## Finding the biaxial strain in the (001) plane that gives SrLi2Ta2O7 (I4/mmm) a set minimum direct gap

The task: find the biaxial strain in the (001) plane that gives SrLi2Ta2O7 (I4/mmm) a minimum direct gap of 3.773 eV, within 0.008 eV. We calculate with HSE03 in the unnamed code. The crystal structures come from an earlier relaxation with PBE. We can run the calculation only at -1.2, 0, +1.2 and +2.4 %.

Run one uses 0 % and yields 3.888 eV. Too high. To find the direction we need a second point. At -1.2 % the result is 3.930 eV.

The linear estimate from the last two runs is about +3.3 %. The nearest setting we can use is +2.4 %. The result is 3.774 eV. We are within the tolerance now, and the search stops after three runs.

For reference, the table collects all runs in order.

<table>
<tr><th>strain (%)</th><th>minimum direct gap (eV)</th></tr>
<tr><td>0</td><td>3.888</td></tr>
<tr><td>-1.2</td><td>3.930</td></tr>
<tr><td>2.4</td><td>3.774</td></tr>
</table>